The question is which of 11 crystals with the Heusler structure has a bulk modulus of 270.23 GPa, within 7.00 GPa. The bulk modulus is calculated for one candidate at a time with MACE-MPA-0 in MACE.

Each candidate's mean nearest-neighbour distance, known from earlier calculations, appears in the following table.

```
candidate	mean nearest-neighbour distance (Å)
LiMg2Hg	2.93
LiNi2Sn	2.60
Mg2AuAs	2.91
VAlFe2	2.48
TiAlRu2	2.65
V2FeMo	2.58
LuMgHg2	3.07
Li2TiAl	2.67
CoRu2Sn	2.67
MgInNi2	2.68
MnMo2Si	2.59
```

In earlier results for crystals with the Heusler structure, the bulk modulus is mostly lower where the mean nearest-neighbour distance is larger. This is used to choose the next candidate. The first candidate is TiAlRu2, with a bulk modulus of 198.86 GPa. With the result too low, V2FeMo is chosen for its smaller mean nearest-neighbour distance of 2.58 Å. It yields 273.31 GPa. Its value matches the target of 270.23 GPa within the tolerance, so the search ends here.